Finding a suitable electron affinity among films with (100) faces

The question was which of 10 films with (100) faces would reach an electron affinity of 4.552 eV, to within 0.070 eV. To answer it, the electron affinity was calculated for one candidate after another with PBEsol, using Quantum ESPRESSO.

For each candidate, the band gap was known from earlier calculations. The values were as follows.

| candidate | crystal structure | film | band gap (eV) |
|---|---|---|---|
| YSc2InN4(100) | I-4m2 | 6.9 Å | 0.9 |
| Ga2InAs2P(100) | I-4m2 | 4.0 Å | 1.1 |
| BiSbSe3(100) | Pnma | 11.6 Å | 0.9 |
| AlGaInSb3(100) | Imm2 | 8.9 Å | 0.6 |
| ZrHfO4(100) | I-4m2 | 8.0 Å | 4.0 |
| AlIn4Sb5(100) | Imm2 | 6.9 Å | 0.1 |
| AlGa2In2As5(100) | Imm2 | 8.2 Å | 0.9 |
| AlInO3(100) | C2/m | 6.3 Å | 2.6 |
| Sr2TiSnO6(100) | I4/m | 11.2 Å | 2.7 |
| Al5As4P(100) | Imm2 | 6.0 Å | 0.2 |

Among films with (100) faces, a larger band gap had mostly come with a smaller electron affinity in earlier results, so this trend was followed when picking candidates. The first calculation was for AlGaInSb3(100), and the result was 4.017 eV. Because the result was too low, the search turned to a smaller band gap. AlIn4Sb5(100), with a band gap of 0.1 eV, gave 4.547 eV. This was the crystal that was being looked for, so the search ended.